## Biaxial strain in the (0001) plane and the mean nearest-neighbour distance of CaBe2CS (P3m1)

The aim was to find the biaxial strain in the (0001) plane at which the mean nearest-neighbour distance of CaBe2CS (P3m1) reached 2.059 Å, within 0.001 Å. Each run was a PBE calculation in VASP. The settings open to the runs were limited to 0, +1.2, +2.4 and +3.6 %.

The first run, at 0 %, gave 2.032 Å.

The value so far was too low. Since stretching a crystal usually moves its atoms apart, the next run used +1.2 %, which gave 2.042 Å.

The straight line through the two latest points met the target at about +3.2 %. At +3.6 %, the nearest available setting, the result was 2.059 Å.

The result matched the target of 2.059 Å within the tolerance, and no further runs were made.